Exercise: screening crystals of space group P-3m1 that contain oxygen for a chosen longitudinal speed of sound

Using MACE-MPA-0 in MACE 0.3.16, I calculate the longitudinal speed of sound of 13 crystals of space group P-3m1 that contain oxygen one by one until one comes to 6.11 km/s, within 0.07 km/s. The following table gives the known mean atomic mass of every candidate.

| candidate | mean atomic mass (u) |
|---|---|
| YAl2InO6 | 35.37 |
| Ba3HfTi2O9 | 55.35 |
| LuScO3 | 53.58 |
| LuGa2InO6 | 52.52 |
| LuScIn2O6 | 54.56 |
| AlGa3Au4O8 | 72.00 |
| Sr3SO2 | 54.49 |
| Ba3Nb2PbO9 | 63.27 |
| NaLiNi4O6 | 30.06 |
| Lu2O3 | 79.59 |
| AlGaAg2O4 | 47.06 |
| ScGaCu2O4 | 38.22 |
| YInCu2O4 | 49.35 |

In earlier results for crystals of space group P-3m1 that contain oxygen, the mean atomic mass and the longitudinal speed of sound mostly move in opposite directions: a higher mean atomic mass usually means a lower longitudinal speed of sound. I let this guide the search.

1. Starting with Sr3SO2, I find 5.16 km/s.
2. This is too low, so I take a crystal with a lower mean atomic mass next: ScGaCu2O4, whose mean atomic mass is 38.22 u. It gives 6.12 km/s.

With this result I have found the crystal I was looking for.